## Search over biaxial strain in the (010) plane for the mean nearest-neighbour distance of ScGaO3 (Cm)

Target for ScGaO3 (Cm): mean nearest-neighbour distance of 1.940 Å, tolerance 0.001 Å. The setting varied is biaxial strain in the (010) plane. Calculations use r2SCAN in the unnamed code. Only -2.4, -1.6, -0.8 and 0 % are open for calculation.

Starting at -1.6 %: 1.928 Å.
As stretching a crystal usually moves its atoms apart, a value that is too low calls for a step toward 0 %. That run gives 1.940 Å.
This result is close enough to 1.940 Å, and the search ends.